### Maximum gap near the Fermi level among point defects in crystals that contain aluminium

The search looks among 10 point defects in crystals that contain aluminium for one with a maximum gap near the Fermi level of 4.460 eV ± 0.100 eV. Candidates are calculated one by one with r2SCAN in the unnamed plane-wave code.

For each candidate, the distance to the site's neighbours is known from earlier calculations:

| candidate | crystal structure | defect | mean distance to neighbours (Å) |
|---|---|---|---|
| AlAgS2 | P3m1 | 12.5% Te | 2.637 |
| Sc2AlInO6 | R3 | Pb-doped, cell of 40 atoms | 2.290 |
| AlGaIn2Sb3As | Cm | Sn-doped, cell of 32 atoms | 2.795 |
| LaAlO3 | R-3c | Sn-doped, cell of 40 atoms | 2.006 |
| Al4Ga4As3P5 | Cm | Si-doped, cell of 32 atoms | 2.405 |
| Al2Ru | Fddd | 3.12% Si | 2.613 |
| Al5GaAs2P4 | P3m1 | In-doped, cell of 48 atoms | 2.541 |
| AlIn5As2P4 | Cm | Pb-doped, cell of 36 atoms | 2.734 |
| GaAlSb2 | I-42d | Hg-doped, cell of 40 atoms | 2.767 |
| GaAl3N4 | Pm | Mg-doped, cell of 32 atoms | 2.042 |

Within point defects in crystals that contain aluminium, earlier results link a larger distance to the site's neighbours to a smaller maximum gap near the Fermi level in most cases. Candidates are chosen with this in mind.

First, Si-doped Al4Ga4As3P5 is calculated. Its maximum gap near the Fermi level is 1.352 eV. Since the value is below the target, the next candidate has a smaller distance to the site's neighbours: Sn-doped LaAlO3 at 2.006 Å, giving 4.470 eV. This is the crystal the search was looking for.